Calculations with PBEsol0 in VASP are used, one candidate at a time, to find which of 12 crystals of space group Imm2 has a band gap of 1.35 eV to within 0.06 eV. Relaxed structures were taken from a prior step with PBEsol.

Each candidate's mean atomic mass is known in advance, as the following table shows.

| candidate | mean atomic mass (u) |
|---|---|
| Mg2Hg3Te5 | 129 |
| Mg2Hg3S5 | 81 |
| Mg2Hg3Se5 | 105 |
| Cd3Te2Se | 112 |
| Al3SbAsP | 51 |
| YScInN3 | 48 |
| YScBN3 | 31 |
| GaIn2As2P | 80 |
| YScAlN3 | 34 |
| Sn2Pb4Sb2O13 | 72 |
| In3SbAsP | 95 |
| Mg2Hg3O5 | 73 |

For crystals of space group Imm2, earlier results indicate that a higher mean atomic mass usually comes with a smaller band gap. The search uses this as a guide. With YScAlN3 as the first candidate, the result is 2.23 eV. To bring the value down, the next candidate is GaIn2As2P, whose mean atomic mass is higher at 80 u. The result is 1.36 eV. Since the result is close enough to the target of 1.35 eV, this is the crystal sought, found after two runs.